Among 12 crystals that contain copper, the one with a transverse speed of sound of 1.38 km/s, within 0.04 km/s, is sought. The transverse speed of sound is calculated for one candidate at a time with PET-OMAD-S in UPET 0.3.1.

Earlier calculations provide the volume per atom of every candidate, as summarised in the table below.

| candidate | structure | volume per atom (Å³) |
|---|---|---|
| TaCu | R-3m | 15.0 |
| NbCu3S4 | I-42m | 18.1 |
| InCuO2 | R-3m | 13.7 |
| AlCu2Ag2 | I4mm | 14.1 |
| ZnGaCu | Pmmm | 15.5 |
| ZrCu2Bi2 | P-3m1 | 22.6 |
| AlCuAg | R3m | 14.5 |
| Al2InCu3O6 | C2/m | 11.1 |
| InCu3Rh2O6 | C2/m | 12.2 |
| CdCu2SnTe4 | Aem2 | 29.7 |
| Cu6RhIr | P-6m2 | 12.0 |
| AlCu2Ag | R3m | 13.4 |

The choice of the next candidate was guided by earlier results for crystals that contain copper, according to which the transverse speed of sound mostly falls as the volume per atom rises.

1. Starting with NbCu3S4, a value of 1.87 km/s is obtained.
2. This result is too high, so a crystal with a larger volume per atom is taken next: ZrCu2Bi2, with a volume per atom of 22.6 Å³. It gives 1.38 km/s.

This is within the tolerance of the target, 1.38 km/s, and this crystal is therefore identified as the one sought. The search ended after two runs.